Here is a search problem. For Ga3InAsN3 (P3m1), at which strain along [0001] under uniaxial stress does the volume per atom come to 14.975 Å³ within 0.010 Å³? The runs use PBEsol in VASP 6.6.1. For this exercise, a calculation can be done at -1.2, 0, +1.2 and +2.4 %, but not in between or beyond these values.

At 0 %, the first calculation gives 14.902 Å³. The current value is too low, and stretching a crystal usually gives it more volume. Both together point to +1.2 % as the next setting. Running it gives 14.980 Å³.

The result falls within the tolerance, so the search is finished after two runs. To hit 14.975 Å³ exactly, interpolation between the runs suggests a setting of about +1.12 %.